**Finding the biaxial strain in the (100) plane at which TiCu (P4/nmm) reaches a given strain normal to the plane**

The question was which biaxial strain in the (100) plane gave TiCu (P4/nmm) a strain normal to the plane of 0.6 %, within 0.1 %. It was answered with calculations using PET-OMat-S in UPET 0.3.1. Runs were possible only at the following settings: -1, -0.5, +0.5 and +1 %.

A first calculation was made at +0.5 %. The result was −0.6 %. Because a crystal that is stretched in a plane usually gets thinner across it, a result that was too low indicated which side to search next. The workflow ran −0.5 % and obtained 0.6 %. This met the tolerance, and no further runs were needed. In total, two runs were made.